Task: find the pressure at which C (diamond) has a shortest interatomic distance of 1.531 Å, give or take 0.001 Å. Each run uses r2SCAN in the unnamed plane-wave code. Runs are only possible at 0, 4.2, 5 and 10 GPa.

At 0 GPa, the starting point, the value is 1.542 Å.

The current value is too high. It is known that pressure usually brings the atoms closer together. This points towards 4.2 GPa, which gives 1.537 Å.

A straight line through the last two runs reaches the target at about 9.24 GPa. The nearest setting available is 10 GPa. It gives 1.531 Å.

The target is met, so the search finishes.